This section seeks the pressure at which Ba2Zr3PbO9 (P4/mmm) attains a change in volume per atom of -2.8 %, to within 0.2 %, using PBEsol as implemented in VASP. Calculations are available only at 2.5, 5, 7.5 and 10 GPa, so the answer can be given only in terms of these settings.

Starting at 7.5 GPa, the first run returns -4.1 %.

This value is below the target, and to find out which way to proceed a second run is made at 5 GPa, which gives -2.8 %.

The target is met at 5 GPa, where the value comes to -2.8 %, and two runs were needed in all.